## Search among crystals of space group R3c for a target elastic constant C13

Our aim was to identify, among 10 crystals of space group R3c, a crystal with an elastic constant C13 of 65.2 GPa to within 3.0 GPa. Each candidate's elastic constant C13 was calculated in turn with PET-OMAD-S in UPET 0.3.1.

As a starting point, the mean nearest-neighbour distance of each candidate, obtained in earlier calculations, is given in the table below.

```
candidate  mean nearest-neighbour distance (Å)
NiBiO3                                    2.01
LiOsO3                                    1.93
K3SbS3                                    2.73
GaInO3                                    1.98
AlGaS3                                    2.37
InBiS3                                    2.60
ScGaO3                                    1.96
In3SbS3                                   2.63
GaInS3                                    2.41
AlGaSe3                                   2.52
```

Among crystals of space group R3c, a larger mean nearest-neighbour distance has generally gone together with a lower elastic constant C13 in earlier results, so the search was steered accordingly.

The first candidate was InBiS3, whose elastic constant C13 came out as 43.4 GPa. Since the value lay below the target, the next candidate was GaInS3, which has a smaller mean nearest-neighbour distance of 2.41 Å, and its calculation returned 46.9 GPa. With the value below the target, we moved to AlGaS3, whose mean nearest-neighbour distance of 2.37 Å is smaller, and found 56.9 GPa. As that fell short of the target, NiBiO3 followed, a crystal with a smaller mean nearest-neighbour distance (2.01 Å), and it gave 90.4 GPa. Taken together, the results so far and the rule that guided the search place the wanted crystal at a mean nearest-neighbour distance between 2.01 Å and 2.37 Å, yet none of the untried candidates falls in that range, so the search ends here without a match. The closest result was that of AlGaS3, at 56.9 GPa.